The goal was to identify which of 14 crystals that contain copper has an electronic permittivity of 3.194 to within 0.200. For this purpose, the electronic permittivity was calculated with PBEsol in VASP, one candidate after another.

Earlier calculations provide the minimum direct gap for each candidate, and these values are collected in the following table.

```
candidate,structure,minimum direct gap (eV)
Be2GaCuS4,I-42m,2.38
KCu3O2,R-3m,1.51
Be2InCuS4,I-42m,1.65
Ba2CuClO2,R-3m,2.29
GaCuO2,R-3m,1.65
TaCu3Te4,P-43m,1.57
NbCu3Te4,P-43m,1.37
AlCuCl4,P-42c,2.75
Cu2B2SeS3,C2,1.47
AlGaCu2O4,P2/m,1.47
CuPN2,I-42d,2.02
ScAlCu2O4,P-3m1,2.19
BaSrCu2S2F2,P4mm,1.66
Al2CuAgO4,P-6m2,2.03
```

Since earlier results for crystals that contain copper show that a lower electronic permittivity is mostly found where the minimum direct gap is larger, the search was directed accordingly.

1. The search started with KCu3O2, whose electronic permittivity comes out as 5.229.
2. This is above the target, so we turned to a crystal with a larger minimum direct gap, namely CuPN2 (2.02 eV), which gives 6.806.
3. The value for CuPN2 departs further from the target, against the expected trend, so the minimum direct gap evidently does not determine the outcome on its own. We nevertheless continued the search. As the value lies above the target, the search continued with AlCuCl4, which has a larger minimum direct gap of 2.75 eV and gives 3.170.

This candidate is accordingly the crystal in question, which brought the search to an end.